Which of 8 crystals that contain copper reaches a minimum direct gap of 1.00 eV, within 0.03 eV? We answer this with PBE+U in GPAW, calculating one candidate at a time.

Below, we list the mean atomic mass that is already known for each candidate.

| candidate | structure | mean atomic mass (u) |
|---|---|---|
| LuInCu2O4 | P-3m1 | 60.11 |
| GaCuS2 | P6_3/mmc | 49.35 |
| AlInCu2O4 | P2/m | 41.61 |
| GaCuO2 | P6_3/mmc | 41.32 |
| AlGaCu2O4 | P2/m | 35.97 |
| ScGaCu2O4 | P-3m1 | 38.22 |
| AlCuO2 | R-3m | 30.63 |
| ScInCu2O4 | P-3m1 | 43.86 |

Earlier results for crystals that contain copper show that those with a higher mean atomic mass mostly have a smaller minimum direct gap. This guides the choice among the candidates.

1. The first candidate is ScGaCu2O4, with a minimum direct gap of 1.97 eV.
2. To bring the value down, the next candidate is GaCuS2, with a higher mean atomic mass of 49.35 u. It gives 1.02 eV.

The result falls within the tolerance of the target, so this crystal is the one sought, found after two runs.